**Transverse speed of sound across crystals that contain niobium: locating a target value**

To find a crystal with a transverse speed of sound of 5.15 km/s within 0.08 km/s among 8 crystals that contain niobium, candidates are calculated one after another with PBEsol in the unnamed code. Known values of mean atomic mass for the candidates are as follows.

```
candidate	structure	mean atomic mass (u)
TiNbMo2N4	P3m1	48.6
Hf3NbN4	Pmmm	85.6
Hf2TiNbC4	C2/m	68.2
Mg2NbO3	P-3m1	31.6
TaNbN2	P-6	75.5
NbVN2	Pmm2	43.0
NbMo2	P-3m1	94.9
Nb4W5	P-3m1	143.4
```

Among crystals that contain niobium, a higher mean atomic mass mostly goes with a lower transverse speed of sound, according to earlier results. The search uses this trend to pick the next candidate.

For NbVN2, the first candidate, the result is 5.69 km/s. Since the result exceeds the target, the next choice is Hf2TiNbC4, whose mean atomic mass of 68.2 u is higher. It yields 4.51 km/s. From a linear estimate, the target should correspond to a mean atomic mass of about 54.5 u. Next is TiNbMo2N4, whose mean atomic mass of 48.6 u is nearest to that, giving 5.15 km/s. With this result the crystal sought is found, and no further candidates are examined.